Which of 14 crystals of three elements has a maximum zone-centre phonon frequency without LO shift of 389.54 cm⁻¹, within 20.00 cm⁻¹? To answer this, the maximum zone-centre phonon frequency without LO shift is computed for each candidate in turn, with PET-OMat-S in UPET 0.3.1. The mean nearest-neighbour distance of each candidate, known from earlier calculations, is listed in the following table.

```
candidate          mean nearest-neighbour distance (Å)
Hg6Te5S (Cm)                                    2.7859
CoNi2Cu2 (I4/mmm)                               2.4736
MgFe2B2 (I4/mmm)                                2.0951
AlGa5Sb6 (Cm)                                   2.6892
Ni3Cu3Sb2 (Pmm2)                                2.6097
Zn2TeS (P-4m2)                                  2.4742
AlNiCu2 (R-3m)                                  2.5245
Hf2Si3Ge (C2)                                   2.6598
Ga2FeO4 (spinel)                                2.0296
Ta2Nb3N5 (C2/m)                                 2.1674
Mn3RuS8 (R-3)                                   2.2654
VNiPd (Imm2)                                    2.5715
YSc7N8 (P2/m)                                   2.2601
Al8Ge3C3 (C2/m)                                 2.1183
```

The choice was guided by a trend found in earlier results for crystals of three elements: where the mean nearest-neighbour distance is larger, the maximum zone-centre phonon frequency without LO shift is mostly lower.

The first candidate is YSc7N8, with a calculated maximum zone-centre phonon frequency without LO shift of 635.84 cm⁻¹.

The value exceeds the target. The next candidate therefore has a larger mean nearest-neighbour distance: Ni3Cu3Sb2, at 2.6097 Å, which gives 227.93 cm⁻¹.

A straight line through the last two results puts the target at a mean nearest-neighbour distance of about 2.4712 Å. Of the remaining candidates, CoNi2Cu2 comes nearest, with 2.4736 Å, and gives 273.73 cm⁻¹.

To raise the result, a candidate with a smaller mean nearest-neighbour distance is selected: Mn3RuS8 (2.2654 Å), giving 402.44 cm⁻¹.

As the result lies within the tolerance, the search ended with this crystal.